We want the share of Si replaced by Sn that brings the lattice parameter a of GeSiC2 (P-4m2) to 3.158 Å, to within 0.010 Å. Calculations with PBEsol in the unnamed plane-wave code are used to find it. The available settings are 0, 25, 50, 75 and 100 %. Calculations at any other setting cannot be requested.

The first run, at 50 %, gives 3.276 Å. The result lies above the target. A second run at 100 % is needed to find the direction, and it gives 3.386 Å.

Since the last step went the wrong way, we switch to 25 % and get 3.215 Å. A linear estimate based on the last two runs points to about 0 %. At 0 %, the closest setting available, we obtain 3.155 Å. That is close enough to 3.158 Å to fall within the tolerance, and the search stops after four runs.